Which of the crystals that contain cadmium has the wanted formation energy

Among 11 crystals that contain cadmium, a crystal with a formation energy of −1.329 eV/atom, within 0.030 eV/atom, is sought. Each formation energy comes from a PET-MAD-S 1.6+D3(BJ) calculation in UPET 0.3.1, done one candidate after another. The mean atomic mass of each candidate is already known and is listed below.

```
candidate           mean atomic mass (u)
Cd2TeSe (P3m1)                    107.85
CdHgI4 (P-4m2)                    136.77
CdHgCl4 (C2/m)                     75.80
ZnCd2Te3 (Cc)                     112.17
BaCdCl2F2 (R-3m)                   59.77
CdZnS2 (P-4m2)                     60.48
Zn3CdBr2Cl6 (P3m1)                 56.75
BeCdSeS (R3m)                      58.11
MgCdHgS3 (P3m1)                    72.25
Zn2Cd3Te3S2 (R3m)                  91.49
Cd2SeS (Pmn2_1)                    83.96
```

For crystals that contain cadmium, earlier results indicate that the formation energy is mostly higher where the mean atomic mass is higher, which informs the choice of candidate.

1. For the first candidate, Cd2SeS, the result is −0.794 eV/atom.
2. Too high. Next comes BeCdSeS, whose mean atomic mass is lower at 58.11 u, and it gives −0.870 eV/atom.
3. Zn3CdBr2Cl6 follows, as its mean atomic mass of 56.75 u is lower and the last result was too high. The result is −1.333 eV/atom.

Here the result falls within the tolerance, identifying this crystal as the one looked for.